At which biaxial strain in the (001) plane does the effective hole mass of Mg3Zn2Cd3O8 (Pmm2) come to 1.94 mₑ, within 0.05 mₑ? This is determined here by calculations with PBE, carried out in VASP. Runs can be performed at -3, -1.5, 0 and +1.5 %, and at no settings in between.

At 0 %, the first calculation gives a value of 2.44 mₑ. To learn which way the value moves, a second run is made at -1.5 %, since the result so far is too high. This run gives 2.12 mₑ. According to a straight line through the previous two runs, the target lies at about -2.3 %. At -3 %, the setting closest to this, the calculation gives 1.95 mₑ. The value is close enough to the target, and the search ends after three runs.